Among 11 crystals that contain mercury, a crystal with a band gap of 3.722 eV, within 0.070 eV, was sought. Candidates were calculated one after another using HSE06 in VASP. Structural relaxation had been done earlier with PBEsol, and those structures were used as input. Each candidate is listed below with its mean atomic mass, which was known before the search.

```
candidate         structure  mean atomic mass (u)
Cu3AgHg2Sn2Te8           C2                   122
MgCdHgS3               P3m1                    72
HgPbS2                 P3m1                   118
Cs2CdHgBr6            Fm-3m                   106
MgHgS2                 P3m1                    72
HgPbTeSe               P3m1                   154
CdHgTeSe               Pmm2                   130
Hg3P2                 Pn-3m                   133
HgSe            zinc blende                   140
HgSO4                 F-43m                    49
HgSe               wurtzite                   140
```

Candidates were picked using a trend seen in earlier results for crystals that contain mercury, where those with a higher mean atomic mass mostly showed a smaller band gap. HgSe (wurtzite) was calculated first and gave 0.000 eV. The result was below the target, so the next candidate had a lower mean atomic mass. This was HgSO4 (49 u), which gave 3.682 eV. This crystal was within the tolerance of the target, and the search ended after two runs.